## MoSi2 (P6_222): share of Si replaced by Ge required for a target refractive index at 193 nm

The task is to find the share of Si replaced by Ge that brings the refractive index at 193 nm of MoSi2 (P6_222) to 2.710, within 0.020, with r2SCAN (shifted to the HSE06 gap) calculations in VASP. No settings other than 0, 33.3, 50 and 83.3 % were accessible to the calculations.

Starting at 33.3 %, the result is 2.930.

The value exceeds the target, and the way to go is not yet known. A run at 0 % gives 3.095.

Drawn through the last two runs, a straight line meets the target at about 78 %. The next run is at 83.3 %, the nearest setting, and gives 2.708.

This is close enough to the target, and three runs suffice.